10 crystals that contain selenium are candidates. Goal: minimum direct gap 3.477 eV within 0.090 eV. The minimum direct gap of each is computed in turn with LDA in Quantum ESPRESSO 7.5. Before these calculations, all structures had been relaxed with PBE.

The mean atomic mass of each candidate is already known:

| candidate | mean atomic mass (u) |
|---|---|
| ZrHf2SiSe8 (Cm) | 92.3 |
| ScAgSe2 (R-3m) | 77.7 |
| Pb2SeS (Pmm2) | 131.4 |
| Pb8Te3Se3S2 (Pm) | 146.3 |
| K2CdSe2O6 (R-3m) | 40.4 |
| PbSeO3 (P2_1/m) | 66.8 |
| ZnCdTeSe (R3m) | 96.1 |
| Zn3Be3Se2S4 (Cm) | 42.4 |
| TlBiTeSe (C2/m) | 155.0 |
| NaLi2TiCuSe4 (P-42m) | 51.6 |

Guide for the choice: in earlier results on crystals that contain selenium, those with a higher mean atomic mass mostly had a smaller minimum direct gap.

The first candidate is Pb2SeS, with a minimum direct gap of 0.352 eV. That is too low. Next comes a crystal with a lower mean atomic mass: K2CdSe2O6, at 40.4 u. It gives 3.531 eV. This crystal matches the target of 3.477 eV. The search ends after two runs.